The question was at which share of Pb replaced by Si the lattice parameter a of Mg2Pb (antifluorite) reaches 6.656 Å, within 0.020 Å. It was answered by calculations with LDA in CP2K. Calculations are restricted to the settings 0, 25, 50, 75 and 100 %, and no others can be run.

The first run, at 0 %, gave 6.788 Å. Since the first run already used an extreme setting and its value came out too high, the search could only continue in one direction. The next run was made at 25 %, which gave 6.665 Å. This lies within the tolerance, and the search was stopped after two runs.